Volume per atom of Al2SbP (R3m) as a function of pressure

The search described here concerns the pressure at which the volume per atom of Al2SbP (R3m) attains 24.46 Å³, allowing a deviation of 0.10 Å³. It relies on calculations with PBEsol, run in Quantum ESPRESSO. Calculations can be performed only at the following settings: 0, 2, 4 and 8 GPa.

The first run, at 8 GPa, gives 22.20 Å³.
It is known that pressure lowers the volume per atom. As the value at this stage is too low, the search proceeds to 4 GPa, which gives 23.22 Å³.
The last two runs, joined by a straight line, indicate the target at roughly −0.9 GPa. The closest setting that can be used is 0 GPa, where the result is 24.51 Å³.
The value falls within the accepted tolerance, which brings the search to an end after three runs.